Question: which share of Pb replaced by Sn brings the longitudinal speed of sound of PbSe (rock salt) to 3.154 km/s, within 0.030 km/s? Method: PET-OMAD-S in UPET. The settings that can be computed are 0, 25, 50, 75 and 100 %.

The first calculation is done at 0 %. It gives 3.027 km/s. The search began at the end of the range. That first value was too low. So the remaining settings all lie on one side. Next comes 50 %, which gives 3.228 km/s. The next setting comes from a straight line through the last two runs, which gives about 32 %. The nearest available choice is 25 %. The run there gives 3.138 km/s. This lies close enough to the target of 3.154 km/s. The search stops after three runs.